We seek the thickness of a film with (100) faces at which TiO2 (P4_2/mnm) has an ionisation energy of 8.064 eV. A deviation of 0.020 eV is accepted. The ionisation energy is calculated with LDA, using CP2K. The structures used here come from an earlier relaxation with PBEsol. Only the settings 4.6, 6.9, 9.2 and 11.5 Å can be computed. Values between them are not available.

The search starts at 9.2 Å, which gives 7.973 eV.

The value is below the target. The direction to move is not yet known, so we try 11.5 Å. The result is 7.909 eV.

The value moved away from the target. We therefore turn to 6.9 Å, on the opposite side. The result is 8.077 eV.

This is within the tolerance. No further run is needed.